The task is to find which of 9 crystals of the Cu3Au type that contain hydrogen has a density of 4.32 g/cm³, within 0.30 g/cm³. The density is computed with PBE in VASP, one candidate at a time. Each candidate's mean atomic mass is known beforehand and appears in the table below.

| candidate | mean atomic mass (u) |
|---|---|
| TlH3 | 51.9 |
| GaH3 | 18.2 |
| LuH3 | 44.5 |
| ZnH3 | 17.1 |
| HgH3 | 50.9 |
| V3H | 38.5 |
| AlH3 | 7.5 |
| InH3 | 29.5 |
| Be3H | 7.0 |

We rely on a trend seen earlier for crystals of the Cu3Au type that contain hydrogen: where the mean atomic mass is higher, the density is mostly higher as well. This helps decide which candidate comes next.

1. Starting with AlH3, we obtain 2.09 g/cm³.
2. Too low. We move to a crystal with a higher mean atomic mass, namely GaH3 (18.2 u), which gives 4.38 g/cm³.

This crystal falls within the tolerance of the target, so the search ends with it.